I looked for the biaxial strain in the (001) plane at which CsCu2Cl3 (Cmcm) has an effective hole mass of 3.204 mₑ, within 0.008 mₑ. The runs used PBEsol in GPAW 26.7.0. The calculations can only be done at -0.8, 0, +0.8 and +1.6 %, so those are the values to pick from.

First I tried 0 %. The result was 3.084 mₑ. The value was too low. With one point I didn't know the direction, so I tried +1.6 %. That gave 3.203 mₑ. This lies within the tolerance of the target. The search took two runs.